To find the pressure for which the lattice parameter c of Ta3Nb3C2N4 (Cm) is 7.481 Å (within 0.003 Å), I ran a series of PBEsol calculations in the unnamed plane-wave code. Only 0, 2.5, 5 and 7.5 GPa can be used as settings.

Starting at 0 GPa, I obtain 7.517 Å. The value so far is too high. Since pressure usually shortens the lattice parameters, I moved to 2.5 GPa, which gave 7.499 Å. A linear estimate from the last two points gives about 5.0 GPa, so I chose the nearest available setting, 5 GPa. This yields 7.482 Å. The value is within the tolerance, so the search was complete after three runs.

The table below lists all runs described above, in the order in which I carried them out.

```
pressure (GPa)  c (Å)
0               7.517
2.5             7.499
5               7.482
```